For C (diamond), the biaxial strain in the (001) plane is sought that gives an in-plane stress of -16.156 GPa, with a tolerance of 3.000 GPa. All runs use PBEsol in VASP 6.6.1. Only the settings -2.4, -1.2, +1.2 and +2.4 % are available for the calculations.

At +1.2 % the first result is 13.463 GPa. The current result is too high. It is known that more stretching needs more tensile stress, so the search moves to -2.4 %, where the value is -30.756 GPa. On a linear estimate the target lies at about -1.2 %. Of the settings available, -1.2 % is nearest. It gives -14.713 GPa. The value is within the tolerance, which ends the search after three runs.